The task is to find, among 13 crystals that contain magnesium, a crystal with a minimum direct gap of 2.570 eV to within 0.100 eV. Each candidate is calculated in turn with PBE in FLEUR MaX-R8.1. The crystal structures used here had been relaxed beforehand with a different method, LDA.

The following table collects the mean atomic mass, which is known in advance for all candidates.

| candidate | mean atomic mass (u) |
|---|---|
| MgBe2P2 (P-3m1) | 20.86 |
| MgBe2As2 (P-3m1) | 38.43 |
| MgS (P6_3mc) | 28.18 |
| Mg2ZnO3 (P-3m1) | 27.00 |
| MgO2 (Pa-3) | 18.77 |
| Mg4ZnO5 (Immm) | 24.26 |
| MgO (zinc blende) | 20.15 |
| MgBe2N2 (P-3m1) | 14.07 |
| Mg2Zn3O5 (Cm) | 32.47 |
| MgCdSe2 (P3m1) | 73.66 |
| Mg3ZnO4 (Pm-3m) | 25.29 |
| KMgSb (P4/nmm) | 61.72 |
| MgZnSe2 (P3m1) | 61.91 |

For crystals that contain magnesium, earlier results indicate that the minimum direct gap is mostly smaller where the mean atomic mass is higher, and the search made use of this.

1. For the first candidate, MgS, the calculation gives 3.624 eV.
2. The result is above the target, so MgBe2As2, with a higher mean atomic mass of 38.43 u, is calculated next and gives 2.524 eV.

That places it within the tolerance, and the search concludes after two runs.